Which of 8 crystals of space group I-42m has a maximum zone-centre phonon frequency without LO shift of 767.56 cm⁻¹, within 10.00 cm⁻¹? The maximum zone-centre phonon frequency without LO shift is calculated for one candidate at a time with PBE in VASP 6.6.1. Earlier calculations give the mean nearest-neighbour distance of every candidate, as set out in the following table.

```
candidate  mean nearest-neighbour distance (Å)
Rb3NbO8                                  1.895
Zr3TiO8                                  1.991
Cs3NbO8                                  1.932
LuYAl2O6                                 1.967
K2TiHgTe4                                2.909
K3NbO8                                   1.859
KLi2PS4                                  2.318
Na3NbO8                                  1.772
```

Within crystals of space group I-42m, earlier work shows that a lower maximum zone-centre phonon frequency without LO shift is mostly found together with a larger mean nearest-neighbour distance, and candidates are chosen accordingly.

1. The search begins with KLi2PS4, which gives 519.01 cm⁻¹.
2. The result falls short of the target. The next candidate is therefore Cs3NbO8, whose mean nearest-neighbour distance is smaller at 1.932 Å, and it yields 880.07 cm⁻¹.
3. From the last two results, a linear estimate suggests a mean nearest-neighbour distance of about 2.052 Å. The remaining candidate nearest to this is Zr3TiO8 (1.991 Å), giving 719.19 cm⁻¹.
4. The value lies below the target, so LuYAl2O6, whose mean nearest-neighbour distance of 1.967 Å is smaller, is calculated next, giving 780.12 cm⁻¹.

The search ended without a match. On the results so far and the rule that guided the search, the wanted crystal should have a mean nearest-neighbour distance between 1.967 Å and 1.991 Å, but none of the untried candidates falls within that range. The closest result was that of LuYAl2O6, at 780.12 cm⁻¹.